Which biaxial strain in the (100) plane gives Ti2N2O (Cmc2_1) a density of 2.95 g/cm³? A result within 0.01 g/cm³ counts as a hit. Runs are made with rSCAN in VASP. Settings in between cannot be run. The allowed settings are -3, -2, -1 and 0 %.

The first setting tried is 0 %. It yields 2.83 g/cm³.

So far the result is too low. Since stretching a crystal usually lowers its density, we move to −1 %. The result is 2.86 g/cm³.

The last step went the right way but not far enough. So we go further, to −3 %. It gives 2.94 g/cm³.

The result agrees with 2.95 g/cm³ within the tolerance. The search ends after three runs.